# Share of S replaced by Se as a means of setting the volume per atom of VCu3S4 (P-43m)

The aim is to determine the share of S replaced by Se for which VCu3S4 (P-43m) attains a volume per atom of 20.38 Å³, within a tolerance of 0.10 Å³. The calculations are carried out in VASP 6.6.1 with PBE. Calculations are available only at the following settings: 0, 25, 50, 75 and 100 %.

The initial setting is 75 %, and the corresponding result is 21.87 Å³. As the result exceeds the target and the direction of change is not yet known, a further run follows at 50 %, giving 21.23 Å³. A straight line through the last two runs reaches the target at about 17 %. The nearest available setting is 25 %, which gives 20.63 Å³. The change went the right way but fell short of the target. The setting is therefore moved further, to 0 %, where the result is 20.07 Å³. Between the neighbouring settings 0 % and 25 % the result passes the target of 20.38 Å³, but neither setting comes within the tolerance. The setting 25 % gives the closest value, 20.63 Å³. Interpolating linearly, the target would be reached at roughly 14 %.

The table that follows gathers all of the runs described above, in their original order.

<table>
<tr><th>share replaced (%)</th><th>volume per atom (Å³)</th></tr>
<tr><td>75</td><td>21.87</td></tr>
<tr><td>50</td><td>21.23</td></tr>
<tr><td>25</td><td>20.63</td></tr>
<tr><td>0</td><td>20.07</td></tr>
</table>